The task is to find, among 11 crystals of space group P-3m1, one with a longitudinal speed of sound of 8.0 km/s, to within 0.2 km/s. Each candidate needs its own PET-MAD-S 1.6 calculation in UPET. The following table shows, for each candidate, the volume per atom that earlier calculations report.

| candidate | volume per atom (Å³) |
|---|---|
| AlGaRh2 | 13.345 |
| Zr4Al2CN | 16.886 |
| Ca3LaSn2 | 30.565 |
| Hf2VN3 | 10.680 |
| Pb3Se2S | 28.608 |
| Ba3SeS2 | 34.180 |
| SiGe | 21.418 |
| Ag3Bi2AsSe6 | 23.729 |
| YAl2N3 | 10.321 |
| KTlBr2 | 36.974 |
| Sc3CuRu2 | 16.376 |

We pick candidates with a simple rule that holds for crystals of space group P-3m1: a larger volume per atom usually comes with a lower longitudinal speed of sound. First you compute AlGaRh2 and get 5.6 km/s. Too low, so you choose YAl2N3, whose volume per atom is smaller at 10.321 Å³. The calculation gives 8.9 km/s. Joining the last two results by a straight line, you expect the target at a volume per atom of about 11.146 Å³. You pick Hf2VN3, at 10.680 Å³, and get 6.1 km/s. The search ends here without a match. The results so far and the rule that guides the search place the volume per atom of the wanted crystal between 10.321 Å³ and 10.680 Å³, but none of the untried candidates lies in that range. The closest result is that of YAl2N3, at 8.9 km/s.